So here's the problem: for TiCo8Mo3 (P-4m2), what biaxial strain in the (001) plane gives a maximum atomic spin moment of 0.505 μB, to within 0.007 μB? We'll work it out with PBEsol calculations in VASP. Runs exist for -1, 0, +1 and +2 %. Those are the only settings we can pick from.

We start at -1 % and get 0.445 μB. So the opening run was at the edge of the range, and it gave too low a value. There is no room to go further out, which means every remaining candidate is on one side. We take +1 % next and get 0.548 μB. Using a straight line through the two latest runs, we'd expect the target at about +0.2 %. We run the nearest setting, 0 %, and get 0.500 μB. Since this is within the tolerance of the target value, there is no need for another run.